Among 8 crystals of space group R-3, we searched for one with a Young's modulus of 160.7 GPa to within 4.0 GPa. Each candidate was calculated in turn with PBE as implemented in GPAW. The table below lists the volume per atom of each candidate, taken from earlier calculations.

```
candidate  volume per atom (Å³)
ScGaF6                     14.6
AlInF6                     13.2
ZnSiO3                      9.4
CdSnS3                     22.9
Si                         18.3
MgTiSe3                    22.6
Ge                         21.6
La2TiPbO6                  15.4
```

Among crystals of space group R-3, a larger volume per atom mostly goes with a lower Young's modulus, according to earlier results. We use this to guide the search.

We started with MgTiSe3, which gave 68.8 GPa. With the result below the target, we turned to AlInF6, whose volume per atom of 13.2 Å³ is smaller. It yielded 73.1 GPa. The last result fell short of the target. We therefore moved to a smaller volume per atom and calculated ZnSiO3 (9.4 Å³), obtaining 162.0 GPa. It is therefore the crystal that was looked for. The search required three runs.